### Which of the films that contain lead meets a target electron affinity

Which of 11 films that contain lead has an electron affinity of 4.37 eV, within 0.04 eV? The electron affinity is calculated with r2SCAN in VASP 6.6.1, one candidate at a time. For each candidate, the band gap from earlier calculations is as follows:

```
candidate         crystal structure    film  band gap (eV)
CdPbAsP(010)                     Cc   4.3 Å            1.0
MgPbSe2(11-20)                 R-3m   6.1 Å            0.5
Ba2SnPbO6(100)                 I4/m   8.9 Å            0.8
Pb4Te3S(100)                   C2/m  21.8 Å            1.1
SnPb2Se3(100)                  Immm   8.5 Å            1.2
MgSnPbSe3(11-20)               P3m1   8.3 Å            1.6
Cd4PbS5(010)                   C2/m   3.9 Å            2.2
PbSe(110)                 rock salt  13.2 Å            1.2
SnPb4Te5(11-20)                R-3m   4.5 Å            1.3
Pb6Te5Se(10-10)               P-3m1   7.8 Å            0.8
Pb5Se2S3(010)                  Immm   9.2 Å            1.2
```

Within films that contain lead, earlier results indicate that the electron affinity is mostly smaller where the band gap is larger. This guides which candidate comes next.

The first candidate is Pb4Te3S(100), with an electron affinity of 4.19 eV.

Since the result lies below the target, CdPbAsP(010) comes next, with a smaller band gap of 1.0 eV. Its value is 4.35 eV.

With this result, the crystal sought is found after two runs.